# Picking out one of the crystals of space group P-6m2 by its effective electron mass

Which of these 9 crystals of space group P-6m2 has an effective electron mass of 0.16 mₑ, within 0.01 mₑ? We find out by calculating effective electron mass for one candidate after another with LDA in VASP.

Let's start from what we have: the minimum direct gap of every candidate, known from earlier calculations.

```
candidate  minimum direct gap (eV)
MgCdPF                         1.0
YAlN2                          0.5
Ca2IBr3                        3.0
Mg2IBr3                        1.5
Sr2IBr3                        2.9
Lu2ScGaO6                      2.8
NaNbSeS                        0.9
Sc2AlGaO6                      3.5
WMoS4                          1.6
```

Looking at earlier results for crystals of space group P-6m2, we see that a larger minimum direct gap usually comes with a larger effective electron mass. That tells us where to look.

Starting with Ca2IBr3, the result is 0.40 mₑ.

The value being too high, the search turns to WMoS4, which has a smaller minimum direct gap (1.6 eV). Its calculated value is 0.51 mₑ.

So WMoS4 took us further from the target, even though minimum direct gap said otherwise. Minimum direct gap is only a rough guide, and the search continues. Since the result is above the target, we pick NaNbSeS with its smaller minimum direct gap of 0.9 eV. That gives 0.50 mₑ.

Since the result is above the target, we pick YAlN2 with its smaller minimum direct gap of 0.5 eV. That gives 0.16 mₑ.

This crystal fits, and the search ends after four runs.